## Finding the biaxial strain in the (0001) plane at which Sn2Se3S (P-3m1) reaches a target effective hole mass

At what biaxial strain in the (0001) plane is the effective hole mass of Sn2Se3S (P-3m1) 0.644 mₑ, to within 0.020 mₑ? We find out with GLLB-SC calculations in GPAW. The crystal structures come from an earlier relaxation with r2SCAN+D3(BJ). Runs are possible only at -1, -0.5, 0, +0.5 and +1 %.

The first try uses 0 % and yields 0.600 mₑ. That is too low. One run does not show which way to go, so a second run follows at +1 %. It gives 1.059 mₑ. The target falls between the values at 0 % and +1 %. A run at +0.5 %, which lies between them, gives 0.648 mₑ. This lies within the tolerance, so the search ends after three runs. By interpolation between the runs, exactly 0.644 mₑ would lie near +0.458 %.